We want to know at what pressure the band gap of Hf2SnO6 (P-3m1) comes to 2.87 eV, give or take 0.02 eV. To find out, we run PBEsol in FLEUR. The settings we are able to run are 0, 2.5, 5, 7.5 and 10 GPa, and no others.

Our starting point is 0 GPa, with a result of 2.58 eV. The first run used the setting at one end of the range, and its result was too low. That leaves only the settings on one side, so the next run uses 2.5 GPa, which gives 2.68 eV. Drawing a straight line through the last two results, the target lies near 7.2 GPa. The nearest available setting, 7.5 GPa, gives 2.88 eV. This value is close enough to the target, and we stop after three runs.